**Finding the biaxial strain in the (0001) plane that gives TaVN2 (P-6m2) a target maximum zone-centre phonon frequency without LO shift**

We want the biaxial strain in the (0001) plane at which TaVN2 (P-6m2) has a maximum zone-centre phonon frequency without LO shift of 636.99 cm⁻¹, give or take 0.70 cm⁻¹. The runs below use PET-OMAD-S in UPET. The choice is limited to -2, -1, 0, +1 and +2 %, so any answer has to be one of those.

I started at 0 %, which gives 639.57 cm⁻¹. Too high, but a single run doesn't show the trend. A second run at +1 % gives 637.19 cm⁻¹. The result is within the tolerance around the target, which ends the search after two runs.